There are 13 crystals that contain copper to choose from. We look for one with a maximum zone-centre phonon frequency without LO shift of 149.1 cm⁻¹, within 10.0 cm⁻¹, calculating one candidate at a time with MACE-MPA-0 in MACE 0.3.16.

The following table gives the mean nearest-neighbour distance of the candidates. The values come from earlier calculations.

\begin{tabular}{lrr}
\hline
candidate & structure & mean nearest-neighbour distance (Å) \\
\hline
In2Ni2CuAg & Amm2 & 2.56 \\
MgCu6O7 & C2/m & 2.04 \\
Al3Cu2Pt & Fmm2 & 2.46 \\
NiCuAgSn & R3m & 2.62 \\
RbVCuN2 & P-4m2 & 2.19 \\
TaAlCuAg & F-43m & 2.72 \\
BaCuSnO4 & I4mm & 2.13 \\
Ti2CuPd & Pmm2 & 2.71 \\
CuAg & CsCl type & 2.70 \\
TaAlCoCu & P4mm & 2.52 \\
CuAgBi2 & Immm & 2.78 \\
Cu6PtRh & P-6m2 & 2.61 \\
HfZnCu2Se4 & I-42m & 2.47 \\
\hline
\end{tabular}

Among crystals that contain copper, a larger mean nearest-neighbour distance has in earlier results mostly gone together with a lower maximum zone-centre phonon frequency without LO shift. The search draws on this tendency. The search starts with Ti2CuPd. The result is 231.9 cm⁻¹. This is too high, so a crystal with a larger mean nearest-neighbour distance comes next. It is CuAgBi2, with a mean nearest-neighbour distance of 2.78 Å, and it gives 151.7 cm⁻¹. With this result the target is met within the tolerance. This crystal is the answer, and the search took two runs.